The task is to find the biaxial strain in the (0001) plane at which SrMg2N2 (P-3m1) has a band gap of 2.83 eV, within 0.01 eV. The calculations use HSE06+D3(BJ) in VASP 6.6.1. The geometries come from an earlier relaxation with PBEsol. Results can be obtained at -0.8, 0, +0.8 and +1.6 % only.

The search starts at 0 %. The result is 2.96 eV. This is too high. One run does not show which way to go, so a second run follows at +0.8 %. It gives 2.90 eV. The linear estimate from the last two runs is about +1.73 %. The next run uses the nearest available setting, +1.6 %, and gives 2.83 eV. This is within the tolerance of the target. The search ends with three runs in total.